For GaCdCuO3 (P3m1), the pressure is sought at which the mean nearest-neighbour distance equals 2.0806 Å to within 0.0020 Å. The calculations employ PBEsol and were run in VASP 6.6.1. The available settings are limited to 0, 4, 8 and 12 GPa, and calculations at intermediate values are not possible.

The initial run was made at 8 GPa and produced 2.0706 Å.

Because pressure usually brings the atoms closer together, a value that is too low indicates which side of the range to pursue. The run at 0 GPa was chosen on that basis and yields 2.0936 Å.

On a straight-line estimate through the last two results, the target lies at about 4.5 GPa. The next run was therefore made at 4 GPa, the nearest possible setting, and gave 2.0817 Å.

The tolerance is met, and the search is accordingly closed.

For reference, all runs reported so far are summarised in the table below, in order of execution.

```
pressure (GPa),mean nearest-neighbour distance (Å)
8,2.0706
0,2.0936
4,2.0817
```